At what share of Ni replaced by Co does AlNi (CsCl type) have a volume per atom of 11.461 Å³, to within 0.020 Å³? I find out with calculations in VASP, using PBEsol. Calculations can be done at 0, 25, 50, 75 and 100 % and at no other settings.

At 25 % the result is 11.636 Å³.

Too high. To find the direction I need a second point, and at 75 % I obtain 11.394 Å³.

A linear estimate from the last two runs puts the target near 61 %. I run at 50 %, the closest available setting, and get 11.515 Å³.

Since the settings 50 % and 75 % are adjacent and bracket 11.461 Å³ without either coming within the tolerance, no setting satisfies the target. I take 50 %, with 11.515 Å³, as the closest result. Linear interpolation between the two suggests about 61 %.

All runs mentioned above appear in the following table in the order of their making.

```
share replaced (%)	volume per atom (Å³)
25	11.636
75	11.394
50	11.515
```